Searching films that contain vanadium for a target surface energy

The aim is to find, among 9 films that contain vanadium, one with a surface energy of 0.769 J/m² (tolerance 0.080 J/m²). Candidates are calculated one by one using r2SCAN in VASP.

The candidates and their mean nearest-neighbour distances, as obtained in earlier calculations, are as follows:

```
candidate        crystal structure    film  mean nearest-neighbour distance (Å)
VWSi2Ge2(110)               P4/mmm   4.6 Å                                 2.52
LaVO4(110)                I4_1/amd   7.9 Å                                 1.84
V3S4(0001)                  P6_3/m   8.0 Å                                 2.27
V3B2(100)                   P4/mbm   8.5 Å                                 2.03
VWGe4(110)                    C2/m   9.1 Å                                 2.61
V2RuMo(110)                Heusler   4.2 Å                                 2.44
V2O5(010)                     Pmmn  11.7 Å                                 1.70
V2SiS2N2(11-20)              P-6m2   7.5 Å                                 1.97
V2In(110)                   I4/mmm  11.2 Å                                 2.53
```

Earlier work on films that contain vanadium suggests that their mean nearest-neighbour distances and surface energies mostly rise together, a larger mean nearest-neighbour distance going with a higher surface energy. That guided the selection here.

First candidate: V2RuMo(110), 2.878 J/m². As the result exceeds the target, the next candidate has a smaller mean nearest-neighbour distance. LaVO4(110) (1.84 Å) yields 0.766 J/m². This crystal is therefore the one sought, and the search ends here.